### Dependence of the pressure of MgRh (CsCl type) on volume per atom

For MgRh (CsCl type), we seek the volume per atom at which the pressure comes to −1 GPa within 1 GPa, using LDA calculations in the unnamed code. Calculations are available only at 13.991, 14.289, 14.586, 14.884, 15.182, 15.479 and 15.777 Å³, so the answer must be chosen from these settings.

The search begins at 15.777 Å³ with a value of −12 GPa.

Because a smaller volume means a higher pressure, a value that is too low calls for a move to 14.884 Å³. That setting gives −6 GPa.

The change was in the right direction yet fell short, and 14.289 Å³ is tried next, with −1 GPa as the result.

The target of −1 GPa is thereby reached within the tolerance, after three runs in total.